Calculations with PET-MAD-S 1.6 in UPET were used to find at which biaxial strain in the (010) plane the volume per atom of BeCd2HgTe4 (Pm) came to 31.100 Å³, within 0.050 Å³. The settings open to the runs were limited to -1.5, -0.75, 0, +0.75 and +1.5 %.

A first run was made at 0 %, giving 31.625 Å³. The value so far was too high. Since stretching a crystal usually gives it more volume, the next run used −1.5 %, which gave 31.111 Å³. This met the target within the tolerance. In all, two runs were made.